The question here is at which biaxial strain in the (001) plane the mean nearest-neighbour distance of ScGa3O6 (Cm) comes to 1.871 Å, to within 0.001 Å. Calculations with PBEsol in VASP 6.6.1 are used to find it. For this question, results are available only for -3.6, -2.4, -1.2 and 0 %.

A first run at 0 % gives a value of 1.879 Å. We know that stretching a crystal usually moves its atoms apart. With the current value too high, this points to -2.4 % as the next setting, and the run there gives 1.871 Å. The result is within the tolerance of the target value, so no further runs are needed. In total the search took two runs.